I look for the thickness of a film with (100) faces at which the work function of IrMo (Pmma) comes to 4.77 eV, within 0.01 eV, using PBE in VASP 6.6.1. Only the settings 6.7, 8.9, 11.1 and 13.4 Å can be calculated here.

My first run is at 6.7 Å and yields 4.90 eV.

At the extreme setting used first, the computed value is too high. The remaining settings lie on a single side, and 11.1 Å is taken next. It gives 4.79 eV.

That moved in the right direction but fell short, so the next run is at 13.4 Å, further on, with 4.77 eV.

It meets the target of 4.77 eV within the tolerance, so I made no further runs.